Adjusting thickness of a film with (10-10) faces to reach a chosen work function in NiPdBi2 (P-3m1)

Task: set the thickness of a film with (10-10) faces so that the work function of NiPdBi2 (P-3m1) is 4.5 eV, within 0.1 eV. Method: PBE. Program: SIESTA. The available settings are 3.7, 7.4, 11 and 14.7 Å. No other setting can be run.

At 11 Å, the first run gives 4.1 eV.

Too low. With one run, the way to go is unclear. The second run, at 3.7 Å, gives 4.4 eV.

This matches 4.5 eV within the tolerance. The search stops after two runs.